Finding the biaxial strain in the (10-10) plane that gives Al3AsP2 (P3m1) a chosen minimum direct gap

The goal is a minimum direct gap of 2.23 eV for Al3AsP2 (P3m1), with a tolerance of 0.02 eV. We vary the biaxial strain in the (10-10) plane and calculate each case with PBEsol in VASP. Runs can only be made at 0, +0.75, +1.5 and +2.25 %.

A first calculation at 0 % gives 2.35 eV. The first setting tried was the outermost one available. The value it produced was too high. Only one direction is left open. The next run uses +0.75 % and returns 2.29 eV. Drawing a straight line through the last two results, we expect the target near +1.50 %. We run at +1.5 %, the closest setting available, and obtain 2.19 eV. The settings +0.75 % and +1.5 % are neighbours, and the target of 2.23 eV lies between their results. Neither result is within the tolerance, though. The closest is +1.5 %, with 2.19 eV. A straight line between the two results reaches the target at about +1.20 %.